I am looking for the biaxial strain in the (10-10) plane at which the mean nearest-neighbour distance of Se (P3_221) comes to 2.4336 Å (within 0.0008 Å), using PBE+D3(BJ) in VASP 6.6.1. My runs are restricted to -3.6, -2.4, -1.2 and 0 %.

I started at 0 %, which gives 2.4447 Å.

The value so far was too high. Since stretching a crystal usually moves its atoms apart, I moved to −1.2 %, on the side this points to, and obtained 2.4396 Å.

The linear estimate from the last two runs is about −2.6 %. At −2.4 %, the nearest setting I can use, the result is 2.4339 Å.

Since this is within the tolerance, no further runs were needed.